Using PET-OMat-S in UPET, I searched for the biaxial strain in the (100) plane at which the in-plane stress of Rb2S3 (Cmc2_1) equals 0.08 GPa, within a tolerance of 0.02 GPa. Runs are possible only at the following settings: -1, -0.5, +0.5 and +1 %.

I began at -1 %, which gave -0.22 GPa. It is known that more stretching needs more tensile stress. As the value was too low, the next run used -0.5 %, and the result was -0.11 GPa. On a straight line through the two latest runs, the target falls at about +0.36 %. The run at +0.5 %, the closest available, gave 0.08 GPa. As this is within the tolerance, no further runs were needed. The search took three runs in total.